At what biaxial strain in the (001) plane does Yb2Ti2O7 (Fd-3m) have a volume per atom of 11.743 Å³, within 0.050 Å³? PET-OMat-S+D3(BJ) runs in UPET 0.3.1 are used to find out. At 0, +1.5, +3 and +4.5 % a run is possible, and at no other setting.

A first calculation at 0 % returns 11.367 Å³. So far the result is too low, and stretching a crystal usually gives it more volume. That points to +1.5 %, which gives 11.594 Å³. The last two results, joined by a straight line, point to about +2.5 %. At +3 %, the closest setting, the value is 11.826 Å³. Between +1.5 % and +3 %, two neighbouring settings, the result passes 11.743 Å³. Neither is close enough. +3 % is nearest, with 11.826 Å³. By a straight line, the target would be reached at about +2.5 %.